Which of the crystals that contain indium has the wanted Debye temperature?

We looked for a crystal among 14 crystals that contain indium whose Debye temperature is 242 K, with a tolerance of 5 K. Each candidate was calculated in turn with PET-OMat-S in UPET 0.3.1.

We already have the mean atomic mass for all candidates. It is given in the following table.

```
candidate	structure	mean atomic mass (u)
In7AsP6	R3m	76.0
Al2GaInSb2As2	Pm	79.0
Ga2InSb3	I-4m2	103.3
Al2GaInSb4	P-4m2	90.7
In3Ni6CuAg2	P-6m2	81.3
LiIn2Ir	Heusler	107.2
InPd2Sb	P4/mmm	112.4
Sr4In2PN	Amm2	78.1
Al2Ga2InP5	R3m	46.3
InBiTe2	R-3m	144.8
In2Ni2Cu	P3m1	82.1
Al2GaIn2Sb5	Cm	96.2
In2NiAu	P2/m	121.3
In2AsP	Pm	83.9
```

For crystals that contain indium, a higher mean atomic mass usually goes along with a lower Debye temperature, based on earlier results. This helped us choose the next candidate. For In2NiAu, our first candidate, we get a Debye temperature of 210 K. This is too low, so next we tried a crystal with a lower mean atomic mass: LiIn2Ir, whose mean atomic mass is 107.2 u. It gives 240 K. So this is the crystal we were looking for.